At which strain along [010] under uniaxial stress does the volume per atom of TiTa2Si6 (C222) reach 14.16 Å³, within 0.02 Å³? Calculations with r2SCAN in VASP answer this. Calculations are available only at -3, -2, -1 and 0 %.

The search starts at 0 %, which gives 14.28 Å³. So far the result is too high, and stretching a crystal usually gives it more volume. The search therefore continues with -2 %, giving 14.07 Å³. A linear estimate from the last two runs puts the target near -1.1 %. The closest available setting is -1 %, which gives 14.17 Å³. The result is within the tolerance, and no further run is needed.